### Searching among crystals that contain titanium for a target band gap

Here the search runs over 8 crystals that contain titanium, seeking a band gap of 2.046 eV within 0.020 eV. We compute one candidate at a time, with PBE+SOC in SIESTA.

From earlier calculations, the candidates have these values of mean nearest-neighbour distance:

| candidate | structure | mean nearest-neighbour distance (Å) |
|---|---|---|
| BaTiO3 | P4mm | 2.097 |
| BaTiO3 | cubic perovskite | 2.180 |
| BaTiO3 | Amm2 | 2.074 |
| SrTiO3 | R3m | 2.065 |
| SrTiO3 | cubic perovskite | 2.132 |
| SrTiO3 | Amm2 | 2.068 |
| BaTiO3 | R3m | 2.061 |
| SrTiO3 | P4mm | 2.086 |

For crystals that contain titanium, previous results suggest that the band gap is mostly smaller where the mean nearest-neighbour distance is larger. The choice is guided by this.

The first candidate is BaTiO3 (R3m), with a band gap of 2.469 eV. The value exceeds the target, so we turn to a crystal with a larger mean nearest-neighbour distance. For SrTiO3 (cubic perovskite), at 2.132 Å, the result is 1.775 eV. The linear estimate from the last two results places the target near a mean nearest-neighbour distance of 2.104 Å. The closest remaining candidate is BaTiO3 (P4mm), at 2.097 Å, which yields 1.754 eV. The result for BaTiO3 (P4mm) moved away from the target, against the rule of thumb, so the mean nearest-neighbour distance is evidently not all that counts. We continue the search. To bring the value up, we pick SrTiO3 (R3m), whose mean nearest-neighbour distance of 2.065 Å is smaller. This yields 2.037 eV. This result is within the tolerance of the target value, so the search stops, having needed four runs.